# Which biaxial strain in the (010) plane brings Cu2SiS3 (Cmc2_1) to the desired band gap

The question was at which biaxial strain in the (010) plane the band gap of Cu2SiS3 (Cmc2_1) comes to 1.293 eV, within 0.010 eV. I answered it by calculations with r2SCAN-L in VASP 6.6.1. Only the settings 0, +0.75, +1.5 and +2.25 % can be run, and no values in between.

At +0.75 %, the first calculation gave 1.393 eV.

The result is too high, but a single run cannot indicate the direction. A second run at 0 % gave 1.429 eV.

A linear estimate from the last two runs places the target at about +2.83 %. I ran the nearest available setting, +2.25 %, and obtained 1.201 eV.

The last two runs, joined by a straight line, suggest about +1.34 %. At +1.5 %, the nearest setting available, the result was 1.299 eV.

With this result the target is met within the tolerance, after four runs.